**Finding the right minimum direct gap among crystals that contain germanium**

The task is to find, among 12 crystals that contain germanium, one with a minimum direct gap of 1.59 eV, give or take 0.20 eV. Candidates are calculated one by one with G0W0@PBE in VASP. The crystal structures had already been relaxed with PBE before these calculations were made.

For every candidate, the mean atomic mass is known in advance:

| candidate | structure | mean atomic mass (u) |
|---|---|---|
| GeSnTe2 | Cm | 111.63 |
| Mg2Ge | antifluorite | 40.41 |
| Zr3GeO8 | Immm | 39.52 |
| SiGeO4 | I4_1md | 27.45 |
| Si5Ge | Pmma | 35.51 |
| Si3GeO8 | Cmmm | 23.74 |
| ZrPtGe | half-Heusler | 119.64 |
| Zr2SiGeO8 | I-4 | 34.26 |
| GeO2 | P3_221 | 34.88 |
| Ti2GeO6 | C222 | 29.37 |
| Si5Ge | P31m | 35.51 |
| TiGeO4 | Pmmm | 30.75 |

Previous results for crystals that contain germanium suggest a useful rule: where the mean atomic mass is higher, the minimum direct gap is mostly smaller. The search makes use of this.

First up is GeSnTe2: its minimum direct gap comes out at 0.61 eV.

The last result is too low. Going to a lower mean atomic mass means Mg2Ge, with 40.41 u, and its result is 1.59 eV.

With that result, the search has found its crystal, after two runs.